The target is a lattice parameter a of 4.48 Å for K5ICl4 (R-3m), within 0.01 Å. I varied the pressure and calculated each setting with vdW-DF-cx in SIESTA. Any run would have to use one of 0, 1, 2 and 4 GPa.

The first run, at 0 GPa, gives 4.56 Å. Right now the value is too high. Since pressure usually shortens the lattice parameters, I moved to 2 GPa. The value there is 4.42 Å. Drawing a straight line through the last two points puts the target near 1.1 GPa. The nearest setting I can use is 1 GPa. It gives 4.48 Å. That result meets the target within the tolerance. No further runs are needed.